Which of 14 crystals that contain chromium has a formation energy of -1.99 eV/atom, within 0.10 eV/atom? The formation energy is calculated with LDA in SIESTA 5.4.2, one candidate at a time. Each candidate's mean nearest-neighbour distance, as found in earlier calculations, appears in the table below.

```
candidate            mean nearest-neighbour distance (Å)
CrMoO6 (P4/mmm)                                    1.816
CrAgP2Se6 (C2)                                     2.316
MnCr3Se4 (P2/m)                                    2.538
NbVCr2O8 (Pmmm)                                    1.906
CrMo2N3 (P-3m1)                                    2.078
VCrNi8 (P4/m)                                      2.419
Na6Cr2BrClO8 (P4mm)                                2.004
CrW2MoO12 (P4)                                     1.775
CrCdSe2 (R3m)                                      2.501
Cr2Al (I4/mmm)                                     2.415
Cr2In (I4/mmm)                                     2.494
Sr2CrO4 (I4/mmm)                                   2.053
TaCrAl10 (P312)                                    2.688
CrSb2 (Pnnm)                                       2.642
```

Earlier results for crystals that contain chromium show that those with a larger mean nearest-neighbour distance mostly have a higher formation energy. This guides the choice among the candidates.

1. The search starts with CrMo2N3, which gives -1.07 eV/atom.
2. To lower the result, a crystal with a smaller mean nearest-neighbour distance is taken: CrMoO6 (1.816 Å). Its result is -1.92 eV/atom.

This is the crystal that was looked for, and the search stops here.